For LaAlO3 (R-3c), the pressure is sought that yields a lattice parameter a of 5.3460 Å, with a tolerance of 0.0020 Å. Answers are obtained from PBEsol calculations carried out with Quantum ESPRESSO 7.5. In the present work, only the settings 0, 1.5, 3 and 4.5 GPa were accessible to calculation.

The first run, at 0 GPa, gives 5.3595 Å. The value obtained so far is too high. Since pressure usually shortens the lattice parameters, the next run used 1.5 GPa, which gave 5.3456 Å. This value lies within the tolerance, and the search therefore ends after two runs.